# MoB (Cmcm): pressure required for a given density

The pressure is sought at which MoB (Cmcm) has a density of 8.642 g/cm³ (tolerance 0.010 g/cm³). Runs are done with r2SCAN in VASP 6.6.1. Runs can only be made at the following settings: 0, 2.5, 5 and 10 GPa.

At 0 GPa, the first calculation yields 8.580 g/cm³.

Status: the value is too low. It is known that pressure raises the density. Setting 5 GPa lies on the side this indicates, and its result is 8.711 g/cm³.

A straight line through the last two runs reaches the target at about 2.4 GPa. The nearest available setting, 2.5 GPa, gives 8.646 g/cm³.

This is within tolerance of the target, and the search ends.